Question: at what thickness of a film with (001) faces is the electron affinity of CaF2 (Pnma) equal to 1.44 eV, within 0.02 eV? Method: LDA calculations with VASP. The structures used here come from an earlier relaxation with PBEsol, a different method. Only the settings 3.5, 7, 10.4 and 13.9 Å are available for runs.

Start with 13.9 Å: the result is 1.40 eV. The first result, taken at an end of the range, was too low. That leaves settings on one side only, so we go on with 10.4 Å, which yields 1.44 eV. That is close enough to the target of 1.44 eV, and we are done after two runs.